The volume per atom of Ti3Cu (Cu3Au type) as a function of biaxial strain in the (110) plane

The aim is to find the biaxial strain in the (110) plane that brings the volume per atom of Ti3Cu (Cu3Au type) to 15.56 Å³ within 0.01 Å³, using SevenNet-0 calculations performed in SevenNet 0.13.0. The available runs are restricted to the settings -1, -0.5, 0, +0.5 and +1 %.

Starting at −0.5 %, the calculation returns 15.62 Å³.

As the current value is too high and stretching a crystal usually gives it more volume, the search moves to −1 %. The result there is 15.56 Å³.

The value is within the tolerance of the target, so the search stops here, after two runs in total.